## Biaxial strain in the (001) plane needed for a given in-plane stress in Ta3Nb3CN5 (Cm)

At which biaxial strain in the (001) plane does the in-plane stress of Ta3Nb3CN5 (Cm) reach 9.35 GPa, within 1.00 GPa? Calculations with MACE-MPA-0 in MACE 0.3.16 answer this. We can run at -1.6, -0.8, +0.8 and +1.6 %. No other settings are possible.

The search begins with a run at +0.8 %, which gives 4.68 GPa.

The value so far is too low. We know that more stretching needs more tensile stress. This points to +1.6 % as the next setting. It gives 8.96 GPa. This is within the tolerance of the target, 9.35 GPa. The search ends here, after two runs.